Here 13 crystals of space group F-43m are screened for an elastic constant C11 of 124 GPa, with a tolerance of 10 GPa, by calculating one candidate after the other with PBEsol in VASP. Earlier calculations already give the volume per atom for every candidate, as listed here:

```
candidate,volume per atom (Å³)
ZnAl4CdO8,10.0
NbCo4Mo,11.9
TiAlAgIr,15.0
Na2ZnGe,19.0
AlNiCu2,11.6
LiHfAlPd,15.3
RbKPtI6,38.0
MgZnAl4S8,18.2
BaTaSbO6,13.9
ZnGa4CdO8,11.0
TiTaW2,16.1
ZnIn4CdO8,13.4
BaSrHfGeO6,12.6
```

Since earlier results for crystals of space group F-43m show that a larger volume per atom mostly comes with a lower elastic constant C11, that relation is used to decide which candidate to try. The first candidate is BaTaSbO6, and its elastic constant C11 comes out at 417 GPa. As the result lies above the target, the search continues with RbKPtI6, where the volume per atom is larger at 38.0 Å³, and obtains 18 GPa. That is too low, so the next candidate should have a volume per atom that is smaller: Na2ZnGe, with 19.0 Å³. It gives 59 GPa. The result is too low, so a crystal whose volume per atom is smaller comes next. That is LiHfAlPd (15.3 Å³), which gives 191 GPa. Drawing a straight line through the two most recent results suggests a volume per atom near 17.2 Å³, so the next candidate is MgZnAl4S8, with 18.2 Å³, which yields 119 GPa. This is the crystal we were looking for, so the search stops here.